We seek, among 16 crystals that contain sodium, a crystal whose mean nearest-neighbour distance equals 2.8948 Å to within 0.0400 Å. Each candidate is computed in turn with PET-OMAD-S+D3(BJ) in UPET. For every candidate, mean atomic mass is known in advance:

| candidate | mean atomic mass (u) |
|---|---|
| NaCdP (P6_3mc) | 55.46 |
| NaLiCl2 (P4/mmm) | 25.21 |
| NaSnP (P6_3mc) | 57.56 |
| Na2O (Pn-3m) | 20.66 |
| NaSbF6 (Fm-3m) | 32.34 |
| NaTaSeS (P-6m2) | 78.74 |
| Na3LiVInO6 (P1) | 28.14 |
| NaAlO2 (R-3m) | 20.49 |
| Cs2NaLaBr2Cl4 (I4/mmm) | 72.93 |
| BaNa2S2 (P-3m1) | 49.49 |
| NaLi4F5 (I4/mmm) | 14.57 |
| NaLiNb2O6 (R3) | 31.17 |
| NaLaScNbO6 (C2/m) | 39.58 |
| NaLi3VInO6 (P1) | 25.46 |
| Cs2NaYCl6 (Fm-3m) | 59.04 |
| NaBr (rock salt) | 51.45 |

For crystals that contain sodium, earlier results show that a higher mean atomic mass mostly goes with a larger mean nearest-neighbour distance. This trend guides the choice of the next candidate. First in line is NaSnP, with a mean nearest-neighbour distance of 2.6787 Å. Since the value is too low, Cs2NaLaBr2Cl4 is tried next, having a higher mean atomic mass of 72.93 u. It yields 2.9088 Å. Since this agrees with the target of 2.8948 Å, the search ends with this crystal.